At which share of Hf replaced by Si does HfO2 (rutile) reach a lattice parameter c of 2.69 Å, within 0.03 Å? r2SCAN calculations in VASP 6.6.1 answer this. The search is restricted to the settings 0, 25, 50, 75 and 100 %.

First, at 75 %, the result is 2.84 Å. Too high, so a probe at 25 % follows and gives 3.09 Å. Reversing direction, the run at 100 % gives 2.67 Å. This is within the tolerance of the target, so the search ends.

In order, the runs were as follows.

```json
[
  {"share replaced (%)": 75, "c (Å)": 2.84},
  {"share replaced (%)": 25, "c (Å)": 3.09},
  {"share replaced (%)": 100, "c (Å)": 2.67}
]
```